The biaxial strain in the (110) plane at which Sr3Ru2SnO9 (P4/mmm) attains a specified density

The aim is to find the biaxial strain in the (110) plane at which Sr3Ru2SnO9 (P4/mmm) attains a density of 6.031 g/cm³ (tolerance 0.020 g/cm³). Calculations with PBE in VASP 6.6.1 are used to answer this. Calculations are available only at the following settings: -2, -1, 0, +1 and +2 %.

A first calculation is made at 0 %, with the result 6.196 g/cm³.

At this stage the result is too high. It is known that stretching a crystal usually lowers its density. The search therefore moves to +1 %, where the value is 6.119 g/cm³.

The straight line through the previous two results meets the target at about +2.1 %. Taking the nearest available setting, +2 %, the value obtained is 6.043 g/cm³.

With this result inside the tolerance, the search stops.